Finding the pressure that gives GdBi2IO4 (P4/mmm) a chosen lattice parameter a

For GdBi2IO4 (P4/mmm), we search for the pressure that brings the lattice parameter a to 3.867 Å, accepting any result within 0.003 Å. All runs use PBEsol in VASP 6.6.1. Runs are available at 0, 2, 4 and 6 GPa and at no other settings.

Starting at 0 GPa, we get a result of 3.918 Å. The value obtained so far is too high. Since pressure usually shortens the lattice parameters, the next run uses 2 GPa, which gives 3.898 Å. Drawing a straight line through the last two points puts the target near 5.1 GPa. We run the closest available setting, 6 GPa, and obtain 3.867 Å. With this result inside the tolerance, we stop after three runs.